# Finding the share of In replaced by Ga that gives AlIn3O6 (R3) a target band gap

Which share of In replaced by Ga brings the band gap of AlIn3O6 (R3) to 1.678 eV, within 0.080 eV? Calculations with PBEsol in VASP can answer this. Runs are possible at 0, 33.3, 66.7 and 100 % and at no other settings.

At 33.3 %, the calculation gives 2.116 eV.
Because the result is too high and the trend is not yet known, I ran a second calculation at 66.7 %. The result was 2.617 eV.
A straight line through the last two runs reaches the target at about 4 %. The nearest available setting is 0 %, which gave 1.717 eV.
With the result inside the tolerance, the search stops at this point.